**Setting the volume per atom of InN (zinc blende) by share of N replaced by As**

This search uses LDA in SIESTA to find out at which share of N replaced by As the volume per atom of InN (zinc blende) comes to 25.507 Å³, within 0.700 Å³. The available settings are limited to 0, 25, 50, 75 and 100 %.

Run one is at 0 % and comes out at 15.354 Å³. Run one used an extreme setting, and its value was too low. That leaves settings on one side only, and 25 % comes next, giving 18.015 Å³. The last two runs, joined by a straight line, suggest about 95 %. At 100 %, the nearest setting on offer, the result is 27.823 Å³. Using a straight line through the two latest runs, the estimate is about 82 %. The nearest setting available is 75 %. Result: 24.209 Å³. The target of 25.507 Å³ lies between what 75 % and 100 % give, and those two are neighbours, so no setting remains to try. Neither result is within tolerance. The best available is 75 % with 24.209 Å³, and linear interpolation suggests about 84 %.

Below is a summary of all runs, in the same order in which they were carried out.

\begin{tabular}{lr}
\hline
share replaced (\%) & volume per atom (Å³) \\
\hline
0 & 15.354 \\
25 & 18.015 \\
100 & 27.823 \\
75 & 24.209 \\
\hline
\end{tabular}